# The share of Ga replaced by Al at which Ga2TeSe (P-6m2) reaches a chosen density

We look for the share of Ga replaced by Al that brings the density of Ga2TeSe (P-6m2) to 4.3 g/cm³, allowing a deviation of 0.1 g/cm³. The runs are PBE+D3(BJ) calculations carried out in the unnamed plane-wave code. Here the available settings are 0, 25, 50, 75 and 100 %, and results exist for no others.

We begin at 0 % and obtain 5.3 g/cm³. We started at one end of the available settings, and the value there is too high. Only the settings on the opposite side can help, so the next run uses 25 % and yields 4.9 g/cm³. We are closer but not yet there, so the next run goes further, to 50 %, and gives 4.6 g/cm³. A linear estimate based on the last two runs gives about 75 %. The nearest possible setting, 75 %, yields 4.3 g/cm³. With this result inside the tolerance, the search is finished.

Taken together, the runs described so far are these, listed in the order in which they were performed:

```
share replaced (%)  density (g/cm³)
0                               5.3
25                              4.9
50                              4.6
75                              4.3
```